Here, 13 crystals that contain hafnium are candidates for a band gap of 1.056 eV, with a tolerance of 0.030 eV. Their band gaps are calculated singly with HSE06@PBE, run in GPAW 26.7.0, until one fits. The geometries were not optimised in these calculations but taken from an earlier relaxation with PBE+D3(BJ).

The mean atomic mass is already known for each candidate and is listed in the following table.

```
candidate   structure  mean atomic mass (u)
Zr3HfSe7S        P3m1                    86
ZrHf2Se2S4         Cm                    82
HfSn2Se6         C2/m                    99
ZrHfSe3S         P3m1                    90
ZrHfSe2S2          Cm                    82
Zr3HfS8         P-3m1                    59
Hf3TeS5            R3                    91
ZrHf4Se8S2      P-3m1                   100
HfPtS4           C2/m                    84
HfO2        CdI2 type                    70
Hf2SnSe6        P-3m1                   106
Zr3HfSe6S2         Pm                    83
HfS2        CdI2 type                    81
```

Earlier results for crystals that contain hafnium show that those with a higher mean atomic mass mostly have a smaller band gap, and this guides the choice among the candidates.

The first calculation, for Hf2SnSe6, yields 0.968 eV. Since the value is too low, the next candidate should have a lower mean atomic mass. ZrHf4Se8S2, with 100 u, gives 1.015 eV. The last result lies below the target, which points to a crystal with a lower mean atomic mass. HfSn2Se6, at 99 u, produces 0.682 eV. Despite its mean atomic mass, HfSn2Se6 leaves the value further from the target than before. The guide is imperfect, and the search goes on from here. Since the value is too low, the next candidate should have a lower mean atomic mass. ZrHfSe3S, with 90 u, gives 1.067 eV. This is the crystal the search was meant to find, and it took four runs to reach it.